### Choosing the biaxial strain in the (010) plane that gives ScAl2GaN4 (Pm) a target mean nearest-neighbour distance

In this exercise we ask at which biaxial strain in the (010) plane the mean nearest-neighbour distance of ScAl2GaN4 (Pm) reaches 1.9293 Å, within 0.0020 Å. We answer it with PBEsol calculations in the unnamed code. Only the settings 0, +1.5, +3 and +4.5 % are open to us, so we work with these.

As a starting point we take 0 %, which gives 1.9183 Å.

With the result too low, we use a piece of physics: stretching a crystal usually moves its atoms apart. That puts the next setting at +3 %, and the calculation gives 1.9446 Å.

From the last two results, a straight line suggests about +1.3 %. So we try +1.5 %, the nearest available setting. The result is 1.9307 Å.

That is within the tolerance of the target, so no further runs are needed.